**Finding a target density among crystals of three elements**

Which of these 9 crystals of three elements reaches a density of 8.30 g/cm³ within 0.20 g/cm³? Running them in turn with HSE06 in the unnamed plane-wave code.

Mean atomic mass is already known for every candidate. Listed below.

| candidate | mean atomic mass (u) |
|---|---|
| SrFeO3 (cubic perovskite) | 38 |
| InNiSn (half-Heusler) | 97 |
| Si2Ge3C (P3m1) | 48 |
| SrRu2O6 (P-31m) | 43 |
| Pb5Te3Se2 (R-3m) | 158 |
| Al5InAs6 (C222) | 58 |
| LaZnSi (P6_3/mmc) | 77 |
| HfPbO3 (R3m) | 87 |
| NiCu2Sn (Amm2) | 76 |

For crystals of three elements, a higher mean atomic mass mostly goes with a higher density. That is from earlier results. We use it to pick the next candidate.

Started with Si2Ge3C. Got 4.39 g/cm³. This is below the target, so a crystal with a higher mean atomic mass is next: InNiSn, with 97 u. It gives 8.31 g/cm³. The crystal we looked for is found. The search ends.